For AlCuO2 (P6_3/mmc), which strain along [0001] under uniaxial stress gives a band gap of 2.034 eV, to within 0.020 eV? Calculations with PBEsol, run in GPAW 26.7.0, will tell us. The runs are restricted to -4.5, -3, -1.5 and 0 %, and no other settings can be used.

We start at 0 %, which gives 1.896 eV. At the extreme setting the value is too low. With no setting further out to try, the search has to continue on the opposite side, and −3 % is the next candidate. Its result is 2.176 eV.

A linear estimate from the last two runs puts the target at about −1.5 %. The nearest setting we can use is −1.5 %, giving 2.038 eV. That is within the tolerance, so the search finishes after three runs.